The question here is which biaxial strain in its plane gives NbWS4 (single layer) a film height of 3.09 Å, within 0.01 Å. We calculate the film height with PET-MAD-S 1.6, using UPET 0.3.1. We can only run the calculations at 0, +1, +2 and +4 %.

We begin with a run at 0 %, which gives 3.13 Å. I start at one end of the range, and the result is too high. This leaves settings on one side only. With +1 %, the value becomes 3.11 Å. The last two runs suggest, by a straight line, that the target lies at about +2.0 %. We therefore run at +2 %, the closest available choice, and get 3.09 Å. This meets the target of 3.09 Å within the tolerance, and the search finishes after three runs.